Which thickness of a film with (110) faces brings the band gap of GaP (zinc blende) to 2.609 eV, within 0.040 eV, was established by successive HSE06@PBE calculations with GPAW. Before the calculations, the structures were relaxed with PBE. Only the settings 3.9, 7.8, 11.7 and 15.6 Å can be examined, as the runs are restricted to these values.

The search begins at 11.7 Å, where the value is 1.861 eV.

Since the value falls short of the target and one run gives no indication of direction, the next calculation is placed at 7.8 Å, yielding 1.958 eV.

Since the change was in the right direction but too small, a run at 3.9 Å follows, which gives 2.625 eV.

This lies within the tolerance, and the search ended there.

The following table gathers all of the runs described above, arranged in the order in which they were made.

| thickness (Å) | band gap (eV) |
|---|---|
| 11.7 | 1.861 |
| 7.8 | 1.958 |
| 3.9 | 2.625 |